# ZrTi3Si8 (C222): volume per atom against biaxial strain in the (001) plane

Goal: the biaxial strain in the (001) plane where ZrTi3Si8 (C222)'s volume per atom comes to 14.94 Å³, within 0.02 Å³. Calculations are done with PBE in Quantum ESPRESSO 7.5. Runs are possible only at 0, +0.5, +1 and +1.5 %.

The first run is at 0 %. It gives 14.82 Å³. At this point the value is too low. The next setting follows from a known fact: stretching a crystal usually gives it more volume. So we take +1 %. This gives 15.07 Å³.

A linear estimate from the last two runs gives about +0.48 %. The closest setting we can use is +0.5 %. The result is 14.94 Å³. The search ends here. At +0.5 %, the value is 14.94 Å³, within the tolerance.